The aim here is to find the strain along [001] under uniaxial stress at which Na3MnPCO7 (P2_1/m) has a mean nearest-neighbour distance of 1.712 Å, to within 0.001 Å, using MACE-MPA-0 in MACE. We can run calculations at -2, -1, 0, +1 and +2 %, and at no other settings.

Our first run is at 0 % and gives 1.707 Å.

So far the value is too low. Since stretching a crystal usually moves its atoms apart, the next run moves to the side that this points to, with +1 %, and gives 1.712 Å. This meets the tolerance, and the search ends here, having taken two runs in total.